### Finding the biaxial strain in the (100) plane that sets the effective hole mass of Si3SnO8 (C2/m)

We look for the biaxial strain in the (100) plane that brings the effective hole mass of Si3SnO8 (C2/m) to 1.576 mₑ. A deviation of 0.003 mₑ is allowed. The method is GLLB-SC, in GPAW. The geometries used here were relaxed with another method, r2SCAN. Runs are possible only at -0.5, 0, +0.5 and +1 %.

Start at 0 %. The result is 1.515 mₑ.

The result is too low. To find which way to go, the next run is at +1 %. It gives 1.575 mₑ. This is within the tolerance of the target value. We stop here after two runs.